At which share of Zn replaced by Cu does the transverse speed of sound of ZnS (zinc blende) come to 2.009 km/s, within 0.050 km/s? Calculations with PET-OMAD-S, performed in UPET, are used to answer this. Calculations are available only at the following settings: 0, 25, 50, 75 and 100 %.

The first run, at 100 %, gives 1.781 km/s.

The first run used the setting at one end of the available range, and its result was too low. Only settings on one side therefore remain, and the next run uses 50 %. It gives 1.984 km/s.

This is within the tolerance of the target, and the search ends.